Among 12 crystals of space group I-4m2, one with a minimum direct gap of 2.01 eV within 0.20 eV is searched for. Each candidate is calculated in turn with SCAN using VASP.

For each candidate, the mean nearest-neighbour distance from previous calculations is shown in the table below.

| candidate | mean nearest-neighbour distance (Å) |
|---|---|
| Al2InP3 | 2.40 |
| CsScF4 | 2.10 |
| Al2InAs3 | 2.49 |
| Al2InSb3 | 2.70 |
| Si4Ge5Sn | 2.43 |
| Al2InAsP2 | 2.42 |
| ZrTiO4 | 1.98 |
| KGaF4 | 1.94 |
| Mg4CdO5 | 1.99 |
| CsGaF4 | 1.99 |
| KInF4 | 2.10 |
| Si5Ge | 2.36 |

The choice is guided by a trend seen in earlier results for crystals of space group I-4m2: as the mean nearest-neighbour distance rises, the minimum direct gap mostly falls. For KInF4, the first candidate, the minimum direct gap comes out as 4.82 eV. Since the value is too high, Al2InAsP2 is calculated next for its larger mean nearest-neighbour distance of 2.42 Å. The result is 2.08 eV. This matches 2.01 eV within the tolerance, so the search is concluded with this crystal.